Suppose we need a crystal with a mean nearest-neighbour distance of 2.005 Å, within 0.020 Å, and we have 11 crystals that contain phosphorus to choose from. The mean nearest-neighbour distance is calculated with LDA in CP2K, one candidate at a time.

To guide the search, we use the mean atomic mass, which is already known for every candidate and is listed in the following table.

```
candidate,structure,mean atomic mass (u)
Ga2In2Sb3P,Cmm2,95.7
In4As3P,Pc,89.4
ZrMoPBr,Pmm2,74.5
Mg2Ge2AsP3,C2,45.2
Ag3SiP7,P2_1/m,51.7
Al5BP3N3,Cm,23.4
Ga3In2As3P2,Imm2,72.6
Al4Ga4P7N,Cm,38.6
Al3P2N,I-4m2,26.2
B4SbP3,P-43m,32.2
AlIn3As2P2,Cm,72.9
```

To choose among the candidates, we rely on earlier results for crystals that contain phosphorus. In those, a higher mean atomic mass has mostly been accompanied by a larger mean nearest-neighbour distance.

For ZrMoPBr, the first candidate, the result is 2.554 Å.

The result is too high. Following our rule, we turn to Al5BP3N3, which has a lower mean atomic mass of 23.4 u, and obtain 1.932 Å.

A linear estimate from the last two results gives a mean atomic mass of about 29.4 u. The closest remaining candidate is B4SbP3, at 32.2 u. The result is 2.002 Å.

With this result we have found the crystal we were after, and no further calculations are needed. In total, the search for 2.005 Å took three runs.